**Target electron affinity among films that contain tantalum**

Which of 10 films that contain tantalum has an electron affinity of 3.860 eV, within 0.100 eV? Candidates are calculated one at a time with r2SCAN in VASP.

Previous calculations give the band gap of all candidates. They are shown in the following table.

```
candidate,crystal structure,film,band gap (eV)
Mg2TaN3(010),C2/m,13.9 Å,0.5
TaTlS3(010),Pnma,3.5 Å,1.6
TaNO(001),C2/m,6.4 Å,2.3
LiTaO3(11-20),R3c,5.2 Å,4.4
TaSiC2(11-20),R3m,6.4 Å,0.3
ScTaO4(001),P2_1,15.4 Å,3.7
Ba2YTaO6(110),Fm-3m,11.9 Å,2.8
TaCrO4(110),I4_1md,4.6 Å,1.7
LiTaO2(11-20),P6_3/mmc,7.2 Å,0.3
TaVO5(001),P2_1/m,12.4 Å,0.8
```

Earlier results are available for films that contain tantalum. They show that the electron affinity mostly falls as the band gap rises, so a larger band gap points to a smaller electron affinity. This guides the selection. For LiTaO3(11-20), the first candidate, the electron affinity is 2.166 eV. The result is below the target. A smaller band gap is chosen next: Ba2YTaO6(110), with 2.8 eV, which gives 2.544 eV. Too low a result calls for a smaller band gap. The candidate TaTlS3(010), at 1.6 eV, gives 5.015 eV. A straight line through the last two results puts the target at a band gap of about 2.2 eV. Of the remaining candidates, TaNO(001) comes nearest, with 2.3 eV. It gives 3.908 eV. TaNO(001) meets the target with 3.908 eV after four runs.